Finding the thickness of a film with (11-20) faces at which Mg3P2 (P-3m1) reaches a target mean nearest-neighbour distance

The aim is the thickness of a film with (11-20) faces that brings the mean nearest-neighbour distance of Mg3P2 (P-3m1) to 2.5632 Å, within 0.0006 Å. Calculations with MACE-MPA-0 in MACE answer this. The accessible settings are limited to 6.2, 8.3, 10.3 and 12.4 Å.

The first run, at 8.3 Å, gives 2.5511 Å. This is too low, and one run does not show which way to go, so a second run is made at 10.3 Å. It gives 2.5592 Å. Since the last step fell short, the run at 12.4 Å, further in the same direction, follows and gives 2.5633 Å. The target of 2.5632 Å is thus met within tolerance, after three runs.